Tuning the density of states near the Fermi level of Ni3PtGe4 (Pm) through the share of Ni replaced by Co

To find the share of Ni replaced by Co at which Ni3PtGe4 (Pm) attains a density of states near the Fermi level of 0.41 states/eV per atom, within 0.01 states/eV per atom, we performed a series of PBEsol calculations with VASP 6.6.1. Since runs are possible only at 0, 33.3, 66.7 and 100 %, the answer is restricted to these values.

An initial calculation at 100 % yields 0.62 states/eV per atom. With the first run at the edge of the range giving too high a value, the search could continue in one direction only, and the run at 66.7 % then gave 0.41 states/eV per atom. This is close enough to the target of 0.41 states/eV per atom to fall within the tolerance, which ended the search.